Problem: at which strain along [100] under uniaxial stress does the volume per atom of ZrHfSnPb3O9 (Pm) reach 14.15 Å³, within 0.01 Å³? We answer this with calculations using PBEsol in VASP. Only the settings -0.5, 0, +0.5 and +1 % are available for the calculations.

We begin at 0 %. The result is 14.11 Å³.

Physics helps here: stretching a crystal usually gives it more volume. The current value is too low. So we move to +0.5 %. Its result is 14.15 Å³. That is close enough to 14.15 Å³. No further run is needed.